## Which value of the share of Si replaced by Zr gives SiS2 (CdI2 type) the required density

In this exercise we ask at which share of Si replaced by Zr the density of SiS2 (CdI2 type) reaches 2.772 g/cm³, within 0.050 g/cm³. We answer it with r2SCAN+rVV10 calculations in the unnamed code. Keep in mind that results can be obtained for 0, 25, 50, 75 and 100 % only, so those are the settings we can check.

As a starting point we take 100 %, which gives 3.764 g/cm³. We began at one end of the range and got a value above the target. The search can only continue in one direction now. Trying 75 % gives 3.549 g/cm³. Since the last change went the right way but not far enough, the next setting is 50 %. It gives 3.306 g/cm³. The direction was right, so we continue further, to 25 %. The result is 3.060 g/cm³. That step helped but fell short. Going on to 0 % gives 2.786 g/cm³. The result falls within the tolerance, so the search is finished after five runs.

Here is the complete list of runs, in the order in which they were done.

| share replaced (%) | density (g/cm³) |
|---|---|
| 100 | 3.764 |
| 75 | 3.549 |
| 50 | 3.306 |
| 25 | 3.060 |
| 0 | 2.786 |